Here we search 10 crystals that contain aluminium for one with a Debye temperature of 221.3 K, with a tolerance of 10.0 K. Each step is a MACE-MPA-0+D3(BJ) calculation in MACE 0.3.16 for a single candidate. The table below lists the mean nearest-neighbour distance of each candidate, taken from earlier calculations.

```
candidate          mean nearest-neighbour distance (Å)
Al2PN (P3m1)                                      2.03
Al8AsP7 (Cm)                                      2.36
YAlS3 (R32)                                       2.47
AlInO3 (R3c)                                      1.94
ScAl2Ag3O6 (C2/m)                                 2.00
AlIn5WO12 (P1)                                    1.99
Sc2AlGaIn2N6 (Pm)                                 2.16
AlInCu2O4 (C2/m)                                  1.90
Al3In3Sb4As2 (Cm)                                 2.61
AlGaSe3 (R32)                                     2.51
```

Earlier results tell us something helpful about crystals that contain aluminium: those with a larger mean nearest-neighbour distance mostly have a lower Debye temperature. We let this guide the search. First up is AlInCu2O4, for which we obtain 433.3 K. The result is above the target. Following the rule of thumb, we move to a larger mean nearest-neighbour distance and choose Al8AsP7 (2.36 Å), which gives 496.9 K. For Al8AsP7 the value went the wrong way, which the rule of thumb did not predict. This shows the mean nearest-neighbour distance is only part of the story, and the search continues. We are above the target, so we go to Al3In3Sb4As2, whose mean nearest-neighbour distance of 2.61 Å is larger. This gives 223.5 K. We are now close enough to the target of 221.3 K, and this crystal is the one we wanted.